Which of 12 crystals that contain zirconium has a maximum zone-centre phonon frequency without LO shift of 229.7 cm⁻¹, within 10.0 cm⁻¹? We calculated the maximum zone-centre phonon frequency without LO shift with PET-OMat-S in UPET 0.3.1, one candidate at a time. The known values of the mean atomic mass for the candidates are given in the following table.

```
candidate       structure  mean atomic mass (u)
ZrCoSb       half-Heusler                    91
ZrTi2VN4             P2/m                    37
Zr2FeCu3             R-3m                    71
ZrTi2TaSi8           C222                    49
ZrHfTi2Si8           Amm2                    49
Zr2Hf2NbN5           R-3m                    70
Zr4Ir7Ge6           Im-3m                   126
Zr3HfCN3             Amm2                    63
CaZrNi4Ge4           C2/m                    66
Zr3TaN4              R-3m                    64
ZrAs             P6_3/mmc                    83
Sr3Zr3In2C2         P-4m2                    79
```

The choice of candidates was guided by earlier results for crystals that contain zirconium, in which a higher mean atomic mass mostly goes with a lower maximum zone-centre phonon frequency without LO shift.

The search started with CaZrNi4Ge4, whose maximum zone-centre phonon frequency without LO shift comes out as 283.1 cm⁻¹. Since the result is too high, Zr2FeCu3, whose mean atomic mass is higher at 71 u, was calculated next, giving 310.4 cm⁻¹. The result for Zr2FeCu3 runs counter to the rule of thumb, and the mean atomic mass therefore cannot be the only consideration. As the result exceeds the target, we turned to a crystal with a higher mean atomic mass, namely ZrAs (83 u), which yields 253.2 cm⁻¹. A straight line through the two most recent results meets the target at a mean atomic mass near 88 u. The nearest remaining candidate, ZrCoSb with 91 u, gives 227.9 cm⁻¹. As this value matches the target within the tolerance, the search ends with this crystal, after four runs in total.